The task was to find the biaxial strain in the (100) plane that brought the band gap of SiSn3O8 (Cmmm) to 0.400 eV, within 0.030 eV. Calculations were done with PBE+D3(BJ) in CP2K. Runs were possible only at 0, +1, +2 and +3 %.

The first run, at +1 %, gave 0.571 eV.

The result exceeded the target. To find the direction, a second run followed at +2 %, which gave 0.403 eV. That result lay close enough to the target of 0.400 eV, so no further runs were made.